For AlGa5P6 (Cm), which strain along [010] under uniaxial stress brings the volume per atom to 19.9 Å³, give or take 0.1 Å³? We find out by running PET-MAD-S 1.6 in UPET. Only the settings -3, -2, -1 and 0 % can actually be computed here.

The first run, at 0 %, gives 20.3 Å³. The current value is too high. From physics, stretching a crystal usually gives it more volume, so the search moves on to -2 %. The result is 20.1 Å³. That step went the right way but not far enough, so we go further, to -3 %. It gives 19.9 Å³. That is within the tolerance, so the search ends here after three runs.

The table below lists all the runs described above, in the order they were made.

```
strain (%),volume per atom (Å³)
0,20.3
-2,20.1
-3,19.9
```